Sought is the biaxial strain in the (100) plane at which Sc3AlGa2N6 (Cm) has a mean nearest-neighbour distance of 1.9956 Å (within 0.0010 Å). Calculations with SevenNet-l3i5 in SevenNet are used for this. The runs are restricted to -0.8, 0, +0.8 and +1.6 %.

A first run at +0.8 % gives 1.9885 Å. Because stretching a crystal usually moves its atoms apart, a value that is too low indicates on which side the next setting should lie. The setting +1.6 % was taken and yielded 1.9957 Å.

With this, the target of 1.9956 Å is met within the tolerance, and the search is ended. An exact 1.9956 Å would be expected at about +1.589 %, as interpolated between the runs.